# Tuning the mean nearest-neighbour distance of BN (zinc blende) by shear strain between [110] and [001]

I sought the shear strain between [110] and [001] at which the mean nearest-neighbour distance of BN (zinc blende) comes to 1.553 Å with a tolerance of 0.001 Å, running PBEsol calculations in VASP 6.6.1 at several settings. Calculations are available only at the following settings: 0, +0.75, +1.5 and +2.25 %.

A first calculation at +2.25 % yields 1.548 Å.

I began at one end of the range of settings, and the result there was too low. All remaining candidates lie on the opposite side, so the second run uses +0.75 %. It gives 1.557 Å.

The straight line through the previous two results meets the target near +1.42 %. I chose +1.5 % as the closest setting and obtained 1.553 Å.

That is close enough to 1.553 Å, and the search is complete.